## What pressure brings the density of Mn2CoNiSb2 (R3m) to a target value

At what pressure does Mn2CoNiSb2 (R3m) get a density of 8.61 g/cm³, within 0.06 g/cm³? Calculations with PBEsol in VASP answer that. Settings other than 0, 3, 6 and 12 GPa could not be run, so only those values are covered.

Starting at 0 GPa, the result is 8.15 g/cm³. Here the physics helps: pressure raises the density. With the current value too low, the search moves to 6 GPa, giving 8.49 g/cm³.

Since the change was in the right direction but too small, 12 GPa comes next, with 8.78 g/cm³. The search ends without a match. Results for 6 GPa and 12 GPa bracket 8.61 g/cm³, yet both miss the tolerance. Of the two, 6 GPa is closer (8.49 g/cm³). A linear estimate puts the target at about 8.5 GPa.